For MnFe2Ni9 (P-3m1), we search for the strain along [11-20] under uniaxial stress at which the density equals 8.49 g/cm³ within 0.01 g/cm³. All runs use MEAM in LAMMPS. Runs are possible at -1.5, 0, +1.5 and +3 %, and at no other setting.

At 0 %, the first calculation yields 8.54 g/cm³. We know that stretching a crystal usually lowers its density. With the current value too high, this points to +3 %, which yields 8.44 g/cm³. The linear estimate from the last two runs points to about +1.5 %. We run at +1.5 %, the closest available setting, and obtain 8.49 g/cm³. We accept this result, since it falls within the tolerance around the target 8.49 g/cm³. The search ends after three runs.

All runs from the steps above appear below, in the order of calculation.

| strain (%) | density (g/cm³) |
|---|---|
| 0 | 8.54 |
| 3 | 8.44 |
| 1.5 | 8.49 |